Which of 12 crystals of space group Imm2 has a mean nearest-neighbour distance of 2.5033 Å, within 0.0200 Å? To answer this, the mean nearest-neighbour distance is computed with SCAN, using VASP, for one candidate at a time. The mean atomic mass of each candidate is already known and is listed in the table below.

| candidate | mean atomic mass (u) |
|---|---|
| YSc3InN5 | 40.86 |
| NbVP2 | 51.45 |
| GaIn4AsP4 | 72.78 |
| MgCd2Se3 | 81.01 |
| AlGaInP3 | 50.74 |
| GeSn2Pb3 | 155.27 |
| Fe3CoB4 | 33.71 |
| Si3GeSn2 | 65.72 |
| MgCd2S3 | 57.55 |
| YGa3InN5 | 48.29 |
| Al4GaP5 | 33.25 |
| NiCuRu | 74.44 |

For crystals of space group Imm2, earlier results show a general trend: where the mean atomic mass is higher, the mean nearest-neighbour distance is mostly larger. This trend guides the choice.

The first candidate is MgCd2Se3, whose mean nearest-neighbour distance comes out as 2.5889 Å. Because the last result is too high, the search moves to a crystal with a lower mean atomic mass, namely GaIn4AsP4 (72.78 u). The result is 2.5116 Å. Since this result is within the tolerance of the target value, the search among the candidates is complete.